Task: among 8 crystals that contain silicon, find one with a mean nearest-neighbour distance of 2.3965 Å, within 0.0100 Å. Method: PBEsol. Program: GPAW 26.7.0. One candidate per run. The table gives the known mean atomic mass of each candidate.

| candidate | mean atomic mass (u) |
|---|---|
| Ni4Si3Ge (Pm) | 48.96 |
| TaSi5Ge6 (P-4m2) | 63.10 |
| Ta2WSi3 (Cmcm) | 105.00 |
| TaSiGe (P3_212) | 93.89 |
| CoPdSiGe (P4mm) | 66.52 |
| Si3Ge (P2/m) | 39.22 |
| ZrHfPdPtSi2 (Pmc2_1) | 104.56 |
| WSi2GeO8 (Pmmm) | 36.72 |

The choice uses a trend seen before in crystals that contain silicon. Crystals of this kind with a higher mean atomic mass mostly have a larger mean nearest-neighbour distance.

The search starts with TaSiGe. Result: 2.6118 Å.

This is too high. The next choice is TaSi5Ge6, whose mean atomic mass is lower, at 63.10 u. It gives 2.4180 Å.

Too high. So the next candidate has a lower mean atomic mass. This is Ni4Si3Ge, at 48.96 u. Result: 2.2814 Å.

Result: no match found. The target was 2.3965 Å. The search rule and the completed runs place the expected mean atomic mass between 48.96 u and 63.10 u. None of the remaining candidates falls in that interval. Closest value: 2.4180 Å, for TaSi5Ge6.